The task is to find, among 10 crystals that contain iron, one with an elastic constant C33 of 197 GPa, within 20 GPa. Candidates are calculated one by one with PBEsol in GPAW 26.7.0.

Below is the formation energy for each candidate, taken from earlier calculations.

| candidate | structure | formation energy (eV/atom) |
|---|---|---|
| LiFePt2 | P4/mmm | −0.2833 |
| FeCo | WC type | 0.0895 |
| GaFe2Co3 | P4/mmm | −0.1360 |
| Ga2FeAu | P4/mmm | −0.1191 |
| RbZrFeAs2 | I-4m2 | −0.5006 |
| Fe2CoRh | P4/mmm | −0.0018 |
| FePd | P4/mmm | −0.0403 |
| Fe3RuSi4 | R3 | −0.6063 |
| HfFe2MoSb2 | R3m | −0.3419 |
| MnFeNi | P3m1 | 0.0183 |

In crystals that contain iron, the elastic constant C33 is mostly higher where the formation energy is higher. Earlier results show this, and we use it to choose.

For RbZrFeAs2, the first candidate, the calculation gives 40 GPa. Too low. Next comes a crystal with a higher formation energy, LiFePt2 (−0.2833 eV/atom). Result: 185 GPa. That is close enough to 197 GPa. This crystal is the answer.